Which of 10 crystals of space group C2 that contain sulfur has a transverse speed of sound of 1.450 km/s, within 0.040 km/s? The transverse speed of sound is calculated with SevenNet-0 in SevenNet, one candidate at a time. Values of the mean nearest-neighbour distance for all candidates come from earlier calculations and are shown here.

| candidate | mean nearest-neighbour distance (Å) |
|---|---|
| In2Ag2SeS3 | 2.54 |
| Li2Ga2TeS3 | 2.39 |
| In2Ag2Se3S | 2.58 |
| Rb4Ni3Pd3S8 | 2.52 |
| Ge2Se3S | 2.33 |
| Al3GaCd2S8 | 2.32 |
| Li2Ga2Se3S | 2.40 |
| Li2Ga2SeS3 | 2.36 |
| Fe2TeSO8F2 | 1.75 |
| AlGa3Cd2S8 | 2.33 |

Since earlier results for crystals of space group C2 that contain sulfur show that those with a larger mean nearest-neighbour distance mostly have a lower transverse speed of sound, the mean nearest-neighbour distance of each candidate offered a guide to where its transverse speed of sound would lie.

For the first candidate, Li2Ga2Se3S, the calculated transverse speed of sound is 2.059 km/s. With the value too high, a candidate with a larger mean nearest-neighbour distance follows. In2Ag2Se3S, whose mean nearest-neighbour distance is 2.58 Å, gives 1.454 km/s. The search ends here, as this crystal is the one that was looked for.